**Screening of crystals that contain carbon for a target longitudinal speed of sound**

A longitudinal speed of sound of 6.3 km/s, within 0.2 km/s, is the target for a search among 13 crystals that contain carbon. Each candidate is calculated in turn with PBEsol in Quantum ESPRESSO 7.5.

For each candidate, the volume per atom has been obtained in earlier calculations. The values are as follows.

```
candidate	structure	volume per atom (Å³)
V2CN	P-6m2	10.021
Al2TeC	I-42d	18.500
TiC	zinc blende	12.856
LiInC	half-Heusler	12.807
Li2CN2	I4/mmm	11.633
Ta3VC4	Cmmm	10.462
NbC	WC type	11.355
Sr2SiCN4	C2/m	17.579
HfSiC2	P6_3mc	12.984
Sc3AlC	Pm-3m	17.811
LiAlC	half-Heusler	9.740
CO2	P3_221	7.163
TiWC	P3m1	12.292
```

Among crystals that contain carbon, a larger volume per atom has mostly gone with a lower longitudinal speed of sound in earlier results. The choice of candidate is guided by this. For CO2, the first candidate, a longitudinal speed of sound of 11.0 km/s is obtained. As the last value lies above the target, Sr2SiCN4, with a larger volume per atom of 17.579 Å³, follows. It yields 4.5 km/s. With the result too low, HfSiC2 is calculated next, as its volume per atom of 12.984 Å³ is smaller. The value obtained is 5.8 km/s. By linear estimate, the target corresponds to a volume per atom of about 11.217 Å³. The next candidate is therefore NbC, whose volume per atom is 11.355 Å³. It gives 7.5 km/s. A straight line through the last two results puts the target at a volume per atom of about 12.505 Å³. Of the remaining candidates, TiWC comes nearest (12.292 Å³) and gives 6.2 km/s. The crystal sought is thereby found, and no further candidates are examined.